Selecting from crystals that contain calcium by minimum direct gap

Among 9 crystals that contain calcium, we look for one with a minimum direct gap of 4.015 eV, within 0.200 eV. The minimum direct gap is calculated with HSE06 using the unnamed code, for one candidate after another.

For each candidate, the mean nearest-neighbour distance is known from earlier calculations:

```
candidate      structure  mean nearest-neighbour distance (Å)
Ca2ScBiO6            R-3                               2.1248
Ba4CaO5             I4/m                               2.5657
CaMoO4            I4_1/a                               1.8789
CaCu2Se2           P-3m1                               2.5931
CaHfN2          I4_1/amd                               2.2178
Ca6SiGeO2         P4/mmm                               2.5487
Ca5SeS4             C2/m                               2.8456
Ba2Na4SrCaBi4       C2/m                               3.2317
CaCu2Te2           P-3m1                               2.7639
```

In earlier results for crystals that contain calcium, the mean nearest-neighbour distance and the minimum direct gap have mostly moved in opposite directions, so that a larger mean nearest-neighbour distance usually means a smaller minimum direct gap. We follow this pattern when choosing the next candidate.

The first candidate is Ba2Na4SrCaBi4, with a minimum direct gap of 0.508 eV. As the value falls short of the target, a crystal with a smaller mean nearest-neighbour distance is chosen next. This is CaHfN2, at 2.2178 Å, and the result is 1.077 eV. That is too low, so the next candidate should have a smaller mean nearest-neighbour distance: CaMoO4, at 1.8789 Å. It gives 5.066 eV. Joining the last two results with a straight line points to a mean nearest-neighbour distance near 1.9682 Å. The closest remaining candidate is Ca2ScBiO6, at 2.1248 Å, which yields 4.275 eV. After four runs, it is worth taking stock. The rule behind the search, together with the values computed so far, places the wanted mean nearest-neighbour distance between 2.1248 Å and 2.2178 Å. None of the candidates left to try has a value in that interval, so the search stops at this point. Of the crystals computed, Ca2ScBiO6 came closest, at 4.275 eV.